For TaVSe5 (Pm), the pressure is sought at which the maximum atomic spin moment amounts to 0.56 μB, with a tolerance of 0.02 μB. Calculations with PBE in GPAW serve to find it. The settings open to calculation are restricted to 0, 1, 2 and 4 GPa.

The first run, at 0 GPa, gives 1.02 μB. The first run was made at the outermost setting available, and the value it gave lies above the target. Only settings on one side therefore remain, and the next run is made at 2 GPa, which gives 0.76 μB.

If the last two runs are joined by a straight line, the target is reached at about 3.5 GPa. The nearest setting that can be used is 4 GPa, where the value is 0.57 μB. With this result the target of 0.56 μB is reached within the tolerance, and the search is ended.